### Finding the pressure at which Re (hcp) reaches a target Debye temperature

We sought the pressure at which the Debye temperature of Re (hcp) reaches 412.9 K, within 0.6 K, using PBEsol calculations in VASP 6.6.1. Within this study, runs can be made at 0, 2, 4 and 8 GPa and at no other setting.

A first calculation at 0 GPa results in 401.4 K. 4 GPa was tried next, because the first run, made at the end of the range of settings, gave a value that was too low and left candidates on one side only. It gave 407.1 K. Linear estimation from the last two results places the target near 8.1 GPa, so we ran 8 GPa, which yields 412.6 K. Since this result is within the tolerance, no further runs were needed. In total, the search took three runs.

All calculations from this search appear in the following table, in the order in which they were run.

| pressure (GPa) | elastic Debye temperature (K) |
|---|---|
| 0 | 401.4 |
| 4 | 407.1 |
| 8 | 412.6 |